Our question is at what shear strain between [1-100] and [0001] the effective hole mass of Al2GaN3 (P6_3mc) reaches 0.779 mₑ, allowing a tolerance of 0.005 mₑ. To answer it, we run calculations with PBE in VASP 6.6.1. Only 0, +1.8, +3.6 and +5.4 % are available as settings for the runs, and any answer must be chosen from among them.

A first run at 0 % gives us 0.799 mₑ. Since the first run sat at the edge of the available settings and its value was too high, all remaining candidates lie on one side. Of these, +3.6 % comes next, and it gives 0.781 mₑ. This is close enough to 0.779 mₑ to count as a match, so no further runs are needed. In total we made two runs.